Among 10 crystals of space group P6/mmm, we look for an elastic constant C11 of 597 GPa within 20 GPa, computing each candidate with PBE in the unnamed code.

For each candidate, the mean nearest-neighbour distance is known from earlier calculations. The table lists these values.

| candidate | mean nearest-neighbour distance (Å) |
|---|---|
| CaCu5 | 2.581 |
| LiZnC12 | 1.700 |
| MgB2 | 2.018 |
| LiMgC12 | 1.574 |
| WO3 | 1.915 |
| MoO3 | 1.910 |
| Co6MoSi6 | 2.363 |
| LaZn3Si2 | 2.702 |
| Zr3NbB8 | 2.047 |
| LaLuRh6B4 | 2.362 |

Among crystals of space group P6/mmm, a larger mean nearest-neighbour distance has mostly gone together with a lower elastic constant C11 in earlier results, and the search makes use of this.

We start with MoO3. The calculation gives 339 GPa.

The result lies below the target. We move to a smaller mean nearest-neighbour distance and choose LiMgC12 (1.574 Å), which yields 870 GPa.

A linear estimate from the last two results places the target near a mean nearest-neighbour distance of 1.747 Å. We take LiZnC12, the closest remaining candidate at 1.700 Å, and obtain 593 GPa.

That is within the tolerance, so the search has found its crystal.